The question is at which pressure the minimum direct gap of KScZr2O6 (Amm2) reaches 3.82 eV, within 0.01 eV. We answer it with PBE calculations in VASP. Before these calculations, the crystal structures had already been relaxed with PBEsol. We can only run the calculation at a fixed set of settings, namely 0, 4, 8 and 16 GPa.

Starting at 16 GPa, the result is 3.93 eV. So the opening run was at the edge of the range, and it gave too high a value. There is no room to go further out, which means every remaining candidate is on one side. We take 4 GPa next and get 3.82 eV. So the result falls within the tolerance, and the search is finished after two runs.